### Finding the share of Se replaced by S at which Ga2TeSe (single layer) reaches a target lattice parameter a

The lattice parameter a of Ga2TeSe (single layer) should come to 3.8719 Å, within 0.0060 Å. Calculations in UPET with PET-OMAD-S show at which share of Se replaced by S this happens. Runs are possible only at 0, 33.3, 66.7 and 100 %.

At 33.3 %, the first result is 3.8843 Å. The value lies above the target, and a single point gives no direction. We therefore try 100 % and get 3.8300 Å. The runs at 33.3 % and 100 % enclose the target. Between them lies 66.7 %, which gives 3.8564 Å. No setting reaches 3.8719 Å within the tolerance. 33.3 % and 66.7 % are neighbours, and their results bracket the target, but neither lies within the tolerance. The closest is 33.3 %, with 3.8843 Å. A straight line between the two results reaches 3.8719 Å at about 48 %.